**Tuning the mean nearest-neighbour distance of TaSi (P6_3/mmc) by pressure**

The task is to find the pressure at which TaSi (P6_3/mmc) has a mean nearest-neighbour distance of 2.470 Å, to within 0.001 Å. The calculations use r2SCAN in VASP 6.6.1. Only the settings 0, 1.5, 3 and 4.5 GPa are available for runs.

Starting at 0 GPa gives 2.485 Å. The value so far is too high. Since pressure usually brings the atoms closer together, the next run uses 1.5 GPa. It gives 2.477 Å. The linear estimate from the last two runs is about 2.8 GPa. We use the closest setting, 3 GPa, and get 2.470 Å. This meets the target of 2.470 Å within the tolerance, and the search stops.